Using the unnamed code at the r2SCAN+rVV10 level, we calculate the effective hole mass of 11 crystals that contain tungsten one at a time until a value of 6.93 mₑ, within 0.07 mₑ, is found. The candidates are listed below together with their band gap, as obtained in earlier calculations.

\begin{tabular}{lrr}
\hline
candidate & structure & band gap (eV) \\
\hline
W3MoSe8 & P-6m2 & 1.045 \\
W2MoO6 & P3m1 & 0.408 \\
WMoS4 & P-6m2 & 0.991 \\
WMo3Te6Se2 & P3m1 & 0.381 \\
WMoTe4 & Cm & 0.985 \\
WMoO6 & Pmn2\_1 & 1.723 \\
WPbSe4 & I4\_1/a & 0.601 \\
WMoTeSe3 & Cm & 0.939 \\
Na4WMoO8 & F-43m & 4.960 \\
Cr3WO12 & Pm & 1.469 \\
WMoTeS3 & P2\_1/m & 0.690 \\
\hline
\end{tabular}

Previous results for crystals that contain tungsten reveal a positive correlation: those with a larger band gap mostly exhibit a larger effective hole mass. This informs the order of evaluation.

WMoTeS3 is calculated first and gives 0.98 mₑ. As this falls short of the target, a crystal with a larger band gap is chosen next: Na4WMoO8, with 4.960 eV, which gives 6.97 mₑ. This crystal therefore meets the criterion of 6.93 mₑ, and the search concludes after two runs.